Calculations with PBE in VASP are run on one candidate at a time to find which of 10 films that contain selenium has a surface energy of 0.349 J/m², within 0.010 J/m².

Below is the mean nearest-neighbour distance of each candidate, taken from earlier calculations.

| candidate | crystal structure | film | mean nearest-neighbour distance (Å) |
|---|---|---|---|
| MnCdSe2(11-20) | R3m | 4.3 Å | 2.5086 |
| PdTeSe(11-20) | P3m1 | 9.9 Å | 2.5339 |
| Sc2GeTe2Se2(100) | Imm2 | 8.6 Å | 2.6819 |
| Na2Se(110) | antifluorite | 14.5 Å | 2.9153 |
| CuSe2(100) | Pnnm | 5.1 Å | 2.3800 |
| Al2SeS(100) | Pmn2_1 | 5.6 Å | 2.2752 |
| MgCd4Se5(11-20) | R3m | 6.5 Å | 2.6085 |
| Mg2SeS(11-20) | P3m1 | 8.3 Å | 2.4415 |
| Zn3Cd2TeSe4(100) | Imm2 | 8.5 Å | 2.5176 |
| MgZn2SeS2(11-20) | P3m1 | 5.9 Å | 2.3490 |

Earlier results for films that contain selenium show that those with a larger mean nearest-neighbour distance mostly have a lower surface energy, which guides the choice.

The search starts with MnCdSe2(11-20), which gives 0.268 J/m². Too low, so the search moves to a smaller mean nearest-neighbour distance and takes MgZn2SeS2(11-20), with 2.3490 Å. The result is 0.395 J/m². By a linear estimate, the target corresponds to a mean nearest-neighbour distance of about 2.4068 Å. Of the remaining candidates, CuSe2(100) is closest at 2.3800 Å. Its result is 0.347 J/m². The search ends with this crystal, which meets the target after three runs.